# Searching crystals of space group P-3m1 for a given shear modulus

Which of 12 crystals of space group P-3m1 has a shear modulus of 28 GPa, within 5 GPa? The shear modulus is calculated with PET-OMat-S in UPET 0.3.1, one candidate at a time. Earlier calculations give the following values of mean nearest-neighbour distance for the candidates.

| candidate | mean nearest-neighbour distance (Å) |
|---|---|
| LaMg2Ge2 | 2.8314 |
| Sr3SeS2 | 3.0604 |
| VWN2 | 2.1125 |
| ZrAlN2 | 2.1574 |
| MgSb2C2 | 2.2818 |
| CoIr2Si6 | 2.3807 |
| Al6Ni2Ru | 2.4621 |
| Fe2Co3Pt | 2.4527 |
| Co3Pd2 | 2.5227 |
| VCrP2 | 2.3471 |
| Zr2TaN3 | 2.2487 |
| Hf3Ti3Al6C10 | 2.0970 |

For crystals of space group P-3m1, earlier results suggest that a larger mean nearest-neighbour distance usually comes with a lower shear modulus, so the choice follows that trend. The calculation for Co3Pd2, the first candidate, gives a shear modulus of 62 GPa. The value is too high. Moving to a larger mean nearest-neighbour distance, we calculate LaMg2Ge2, whose mean nearest-neighbour distance is 2.8314 Å, and obtain 23 GPa. Since this value is within the tolerance of the target, the crystal is the one sought, found after two runs.